For Ag2Se (Pn-3m), the question was which pressure would bring the band gap to 1.54 eV, within 0.01 eV. Runs with LDA in VASP 6.6.1 were made to settle it. Calculations were limited to the settings 0, 0.5, 1 and 1.5 GPa.

Starting at 1.5 GPa, we found 1.57 eV. With the first run at the end of the available range and its result too high, every remaining candidate lay on one side. We took 0.5 GPa next and obtained 1.51 eV. According to a straight line through the two latest points, the target lay near 1.00 GPa. A run at 1 GPa, as close to this as possible, gave 1.54 eV. With 1.54 eV at 1 GPa, the target of 1.54 eV was met after three runs.

For reference, the runs were tabulated as follows, in the sequence in which they were performed.

```
pressure (GPa)  band gap (eV)
1.5                      1.57
0.5                      1.51
1                        1.54
```